**Target band gap: candidates from crystals that contain magnesium**

This search goes through 9 crystals that contain magnesium one at a time, calculating the band gap with LDA in CP2K, until one reaches 1.6 eV within 0.1 eV.

Values of formation energy already calculated for the candidates:

```
candidate      structure  formation energy (eV/atom)
Mg2SO              I-42d                       -1.89
Mg2Ni       antifluorite                        0.19
Mg2AlAgS4          I-42m                       -1.16
MgGe2SnTe5          P3m1                       -0.21
MgZnSeS             Pmm2                       -1.03
MgSnN2               R3m                       -0.47
MgCdPb2N4            I-4                        0.07
Mg2SeS                Cm                       -1.30
MgZnGeSnO6            R3                       -2.06
```

Previous results suggest that, for crystals that contain magnesium, the band gap is mostly smaller where the formation energy is higher. Candidates are picked with this in mind. A first run on MgGe2SnTe5 returns a band gap of 0.0 eV. That is too low, so a crystal with a lower formation energy is next: Mg2SeS, whose formation energy is -1.30 eV/atom. It gives 2.6 eV. Linear estimate from the last two results: a formation energy of about -0.88 eV/atom. The closest remaining candidate is MgZnSeS, at -1.03 eV/atom, which gives 1.9 eV. Since that is too high, MgSnN2 is run next for its higher formation energy (-0.47 eV/atom). It gives 0.0 eV. Search ended with nothing in range. To reach 1.6 eV, the crystal would need a formation energy somewhere between -1.03 eV/atom and -0.47 eV/atom, judging by the results so far and the rule we have followed. No untried candidate falls there. Best result: 1.9 eV, for MgZnSeS.